## Control of the mean nearest-neighbour distance of Co (hcp) by thickness of a film with (10-10) faces

SevenNet-l3i5 calculations with SevenNet locate the thickness of a film with (10-10) faces giving Co (hcp) a mean nearest-neighbour distance of 2.446 Å (tolerance 0.001 Å). Calculations are available only at 6.5, 8.6, 10.8 and 13 Å.

Starting at 8.6 Å gives 2.430 Å.

A second point is needed, as the value is too low and its trend unknown. At 13 Å, it is 2.449 Å.

The target falls between 8.6 Å and 13 Å. The intermediate setting 10.8 Å gives 2.446 Å.

This meets the target of 2.446 Å within tolerance, ending the search after three runs.